The question is which biaxial strain in the (001) plane gives Sc2TiSiO7 (Cm) a mean nearest-neighbour distance of 1.7815 Å, within a tolerance of 0.0006 Å. Each step is a calculation with PBE, carried out in VASP. Because runs can only be performed at -3.6, -2.4, -1.2 and 0 %, the question comes down to choosing among these settings.

To begin with, a run at 0 % gives 1.7897 Å. It is known that stretching a crystal usually moves its atoms apart. Since the value found so far is too high, the search shifts accordingly to -2.4 %, where the result is 1.7818 Å. With 1.7818 Å at -2.4 %, the target is met, and the search ends after two runs.